### Matching a target longitudinal speed of sound within a set of crystals that contain tantalum

We search 14 crystals that contain tantalum for one with a longitudinal speed of sound of 5.23 km/s within 0.07 km/s, calculating longitudinal speed of sound with MACE-MPA-0 in MACE 0.3.16 for one candidate at a time.

Prior values of mean atomic mass for every candidate are given in the table below.

```
candidate           mean atomic mass (u)
TaNbAsP (P3m1)                        95
Li2TaNbO6 (R3)                        38
TiTaPb2O6 (P4/mmm)                    74
TaW (Cmmm)                           182
Ta3NbRu4 (I4/mmm)                    130
Ba2TaInO6 (P4/mmm)                    67
TaVCN (P3m1)                          64
Ta2AlRhO8 (Imm2)                      52
Ta2Ni3 (P4/nmm)                      108
TaRuO4 (Cmmm)                         58
Ta3Nb2VN3 (Cm)                        91
LuSc5Ta2O14 (C2)                      45
TaCrWC (P3m1)                        107
LaTa2AlO8 (C2)                        55
```

Earlier results for crystals that contain tantalum show that a higher mean atomic mass mostly accompanies a lower longitudinal speed of sound. This trend guides the choice of candidates.

1. The first calculation, for Li2TaNbO6, yields 5.84 km/s.
2. Since the result is too high, the next candidate has a higher mean atomic mass. TiTaPb2O6, with 74 u, gives 5.22 km/s.

This is the crystal that was sought, and the search ends.